## Finding the strain along [100] under uniaxial stress at which HfTiO4 (Pmmm) reaches a target effective hole mass

The aim of this numerical experiment is to find the strain along [100] under uniaxial stress at which the effective hole mass of HfTiO4 (Pmmm) reaches 3.108 mₑ, within 0.050 mₑ, using PBEsol calculations in VASP 6.6.1. The setup permits computations at -3.6, -2.4, -1.2 and 0 %, and no further settings are included in the series.

At 0 %, the starting point of the search, the result is 2.193 mₑ.

The extreme setting used in the first run produced a value that was too low, which leaves only one side of the range open. The run with −2.4 % follows and gives 2.671 mₑ.

A straight line through the last two runs reaches the target at about −4.6 %. The nearest available setting is −3.6 %, and there the calculation gives 3.112 mₑ.

With 3.112 mₑ at −3.6 %, the target of 3.108 mₑ is met, and the search ends after three runs.